We require the biaxial strain in the (0001) plane that brings the in-plane stress of Co3Pt2 (P-3m1) to −6.028 GPa (tolerance 0.800 GPa). Runs were made with MACE at the MACE-MPA-0 level. The settings that can be calculated are -1.5, -0.75, +0.75 and +1.5 %. Values in between cannot be run.

Starting at −1.5 %, the value obtained is −7.402 GPa.

It is known that more stretching needs more tensile stress. As the present value is too low, the next run uses −0.75 %, which returns −3.489 GPa. No setting meets the tolerance. The target of −6.028 GPa lies between the results for −1.5 % and −0.75 %, which are neighbouring settings, but neither is close enough. The nearer is −1.5 %, at −7.402 GPa. A straight line between the two results reaches the target at about −1.24 %.